The aim is to find the biaxial strain in its plane that brings the minimum direct gap of PbSeO3 (single layer) to 6.437 eV within 0.009 eV. We calculate this with GLLB-SC in GPAW. The calculations start from structures relaxed with PBEsol. We compute this quantity only at -0.75, 0, +0.75 and +1.5 %.

The search begins at 0 %, which yields 6.344 eV.
A second run at +1.5 % gives 6.465 eV. It is needed because the first value is too low and one run does not show which way to move.
With the target between the values at 0 % and +1.5 %, the next run goes to +0.75 %. It yields 6.421 eV.
Neither +0.75 % nor +1.5 % yields a result within the tolerance, although the target of 6.437 eV lies between them. We report +0.75 % as the closest, with 6.421 eV, and a straight line through both results meets the target at about +1.02 %.